Screening crystals of the CsCl type that contain cobalt for a specified Debye temperature

The Debye temperature of 9 crystals of the CsCl type that contain cobalt is calculated one candidate at a time, with MACE-MPA-0 in MACE 0.3.16, until one reaches 276.4 K within 10.0 K.

Known mean atomic mass of the candidates:

| candidate | mean atomic mass (u) |
|---|---|
| TiCo | 53.4 |
| CoSi | 43.5 |
| CoGe | 65.8 |
| AlCo | 43.0 |
| BeCo | 34.0 |
| MnCo | 56.9 |
| FeCo | 57.4 |
| HfCo | 118.7 |
| GaCo | 64.3 |

Earlier results for crystals of the CsCl type that contain cobalt show that a higher mean atomic mass mostly goes with a lower Debye temperature. This guides the choice of candidates.

First candidate: TiCo. Its Debye temperature comes out as 354.3 K. The value lies above the target, so CoGe is chosen for its higher mean atomic mass, 65.8 u. It yields 271.1 K. That is close enough to the target, and this crystal is the one looked for.